For TiWSi2 (Pmc2_1), the biaxial strain in the (001) plane was sought at which the mean nearest-neighbour distance equals 2.5533 Å to within 0.0040 Å, using VASP 6.6.1 with PBEsol. The runs are restricted to the settings 0, +1, +2 and +3 %.

The first run, at +2 %, gave 2.5299 Å. As the result is too low and stretching a crystal usually moves its atoms apart, the search was moved accordingly. With +3 %, 2.5542 Å was obtained. The required value of 2.5533 Å is reproduced within the tolerance. No further settings were tried. If exactly 2.5533 Å is required, interpolation between the runs gives a setting of about +2.96 %.